Using the unnamed code at the r2SCAN level, we search for the biaxial strain in the (001) plane that brings the mean nearest-neighbour distance of ZrHf3O8 (P-42m) to 2.052 Å within 0.001 Å. We considered exclusively the values -2.25, -1.5, -0.75 and 0 %.

Starting from 0 %, the result is 2.059 Å. The value so far is too high. Since stretching a crystal usually moves its atoms apart, the next run uses -1.5 % and gives 2.044 Å. Linear estimation from the last two points suggests about -0.70 %, so -0.75 % is run next, yielding 2.052 Å. Since this matches the target of 2.052 Å within the tolerance, no further runs are needed.